The search covers 11 crystals of four elements, looking for a formation energy of −1.411 eV/atom with a tolerance of 0.040 eV/atom. Each candidate is calculated separately with r2SCAN in VASP.

For all candidates, the mean atomic mass is available beforehand:

```
candidate     structure  mean atomic mass (u)
Sc2In2P3F3           C2                 46.95
YScGaN3            Imm2                 40.93
Sc2Ga3InN6        P-3m1                 41.50
BaTi2PbS6        P4/mmm                 63.26
Sn8Te4SeS3         R-3m                102.20
Nb5MoAs3C3         P3m1                 68.44
ScAl2InS6            Cm                 40.61
Al6SbAs3P2           Cm                 47.53
Mg6Te4SeS            Cm                 63.94
Cu2Ag10Sn3Sb         Pm                105.23
RbK3Sn2I12           P1                109.05
```

Among crystals of four elements, a higher mean atomic mass mostly goes with a higher formation energy, according to earlier results. The search uses this trend to pick the next candidate.

First, Sn8Te4SeS3 is calculated, giving a formation energy of −0.311 eV/atom.

This is too high, so a crystal with a lower mean atomic mass is next: Sc2In2P3F3, with 46.95 u. It gives −1.893 eV/atom.

Joining the last two points by a straight line gives about 63.78 u as the mean atomic mass for the target. Among those left, Mg6Te4SeS at 63.94 u is nearest, with a result of −1.124 eV/atom.

A linear estimate from the last two results places the target near a mean atomic mass of 57.60 u. The closest remaining candidate is BaTi2PbS6 (63.26 u), which yields −1.426 eV/atom.

With this result the crystal sought is found, and no further candidates are examined.